Finding the strain along [0001] under uniaxial stress that gives NiSb (NiAs type) a target uniaxial stress

At which strain along [0001] under uniaxial stress does the uniaxial stress of NiSb (NiAs type) come to 2.99 GPa, within 0.30 GPa? This is determined here with r2SCAN calculations carried out in VASP 6.6.1. Only the settings -2, -1, +1 and +2 % are available for the runs.

The first calculation, at -2 %, gives -3.01 GPa. More stretching needs more tensile stress, as is known from physics. With the current value too low, this fixes the side on which the next setting lies, and +1 % was therefore run. Its result was 1.47 GPa. A straight line through the last two results reaches the target at about +2.0 %. The nearest available setting is +2 %, which gives 2.85 GPa. The value now agrees with the target of 2.99 GPa within the tolerance, and the search is complete after three runs.

All runs described in this section appear in the following table, listed in the sequence in which they were made.

```
strain (%)	uniaxial stress (GPa)
-2	-3.01
1	1.47
2	2.85
```